Goal: an ionisation energy of 6.82 eV, within 0.10 eV. Candidates: 15 films that contain gallium. Method: PBE0@PBE in GPAW, one candidate per run. Geometry: relaxed with PBEsol before the calculations shown here. From earlier calculations, the band gap of each candidate is known:

```
candidate         crystal structure                    film  band gap (eV)
GaIn2AsP2(010)                 Imm2                   8.2 Å            2.4
GaInO3(100)                    C2/m                  19.1 Å            4.1
AlGa2AsP2(11-20)               P3m1                   7.8 Å            2.5
Al2GaAs3(11-20)                P3m1                   8.0 Å            2.4
Ga5B2N7(110)                      –  11 Å, B at the surface            3.3
LiGaS2(100)                  Pna2_1                   6.5 Å            4.3
AlGaInSb2P(110)              C222_1                  11.5 Å            1.9
GaIn2As2P(010)                   Cm                   4.2 Å            3.0
GaN(10-10)                 wurtzite                  11.0 Å            3.5
Ga2BN3(10-10)                     –   8 Å, B at the surface            4.0
GaInTeS(100)                 Pmn2_1                   8.2 Å            1.6
Ga3AsP2(010)                     Cm                  11.7 Å            2.3
AlGaIn3As5(010)                  Cm                   8.4 Å            2.3
AlGaO3(0001)                    R-3                   8.8 Å            6.3
GaInN2(11-20)                     –  8 Å, In at the surface            2.4
```

Earlier results for films that contain gallium give a useful rule. A larger band gap mostly comes with a higher ionisation energy. So the band gap guides the choice.

We calculate GaInTeS(100) first. It gives 6.13 eV.

Since the result is too low, we choose a crystal with a larger band gap. This is AlGa2AsP2(11-20), at 2.5 eV. Its result is 6.13 eV.

Below the target. Next candidate: GaN(10-10), with a larger band gap of 3.5 eV. Result: 6.88 eV.

So the search ends with this crystal, close enough to 6.82 eV.